Goal: the pressure at which the volume per atom of Ag (fcc) reaches 14.8 Å³, within 0.1 Å³. Calculations use PBEsol in the unnamed plane-wave code. Calculations can be done for 0, 5, 10, 15 and 20 GPa and for no other settings.

The first run is at 5 GPa. It gives 16.0 Å³. Current value: too high. Since pressure lowers the volume per atom, the search moves toward 15 GPa. The run at 15 GPa gives 15.1 Å³.

The last two points on a straight line give about 18.3 GPa for the target. The run goes to 20 GPa, the nearest option, and gives 14.8 Å³. This is within the tolerance. The search ends here.